### The band gap of Mg2Si (antifluorite) as a function of thickness of a film with (111) faces

This section reports on a search for the thickness of a film with (111) faces at which Mg2Si (antifluorite) attains a band gap of 0.403 eV, with a tolerance of 0.020 eV. All runs use LDA in GPAW 26.7.0. The structures used here were relaxed beforehand with r2SCAN. The runs are restricted to 3.7, 7.3, 11 and 14.6 Å, and no other settings are available.

The initial run was made at 11 Å and produced 0.487 eV. To determine the direction of change, given that the value is too high, a second run was made at 7.3 Å. It produced 0.675 eV. The last step went in the wrong direction, so the next run was made on the other side, at 14.6 Å. It gave 0.394 eV. With 0.394 eV at 14.6 Å, the target has been met, after three runs.